For BN (wurtzite), the pressure is varied until the isotopically pure lattice thermal conductivity at 300 K comes within 9 W/(m K) of 1254 W/(m K). All runs use PET-MAD-S 1.6 in UPET 0.3.1. The settings that can be computed are 0, 3, 6 and 9 GPa.

The first calculation is done at 0 GPa. It gives 1191 W/(m K).

An extreme setting was tried first. The value it gave was too low. Only one direction is left open. With 3 GPa, the value is 1250 W/(m K). The result meets the target within the tolerance. No further runs are needed.